The question is at which biaxial strain in the (110) plane the density of Sr2ZrSnO6 (I4/m) reaches 6.02 g/cm³, within 0.02 g/cm³. It is answered by PBEsol calculations in GPAW. Runs may be carried out at -2, -1, 0, +1 and +2 %, and at no other settings.

A starting run at 0 % yields 5.95 g/cm³.
Because stretching a crystal usually lowers its density, a value that is too low indicates on which side the next setting should lie. The setting -2 % was taken and yielded 6.11 g/cm³.
The last two runs are joined by a straight line, which meets the target at about -0.9 %. The nearest setting, -1 %, gives 6.03 g/cm³.
The target of 6.02 g/cm³ is reached within the tolerance. No further settings were tried.

For reference, all runs are collected below in the order in which they were made.

| strain (%) | density (g/cm³) |
|---|---|
| 0 | 5.95 |
| -2 | 6.11 |
| -1 | 6.03 |